### Locating the pressure at which Co5Pd3Si2Ge2 (Pmm2) reached the desired lattice parameter c

Calculations with PBE in the unnamed code were made to find at which pressure the lattice parameter c of Co5Pd3Si2Ge2 (Pmm2) would come to 7.189 Å, with a tolerance of 0.004 Å. Calculations could be performed at 0, 1.5, 3 and 4.5 GPa, and at these settings alone.

A first run was made at 0 GPa. It gave 7.270 Å. The value obtained so far was too high. Since pressure usually shortens the lattice parameters, the next run used 3 GPa, which gave 7.212 Å.

The last two runs, joined by a straight line, pointed to about 4.2 GPa. The next run was therefore made at 4.5 GPa, the nearest setting available, and gave 7.187 Å. The result was therefore close enough to the target of 7.189 Å, and no further runs were made.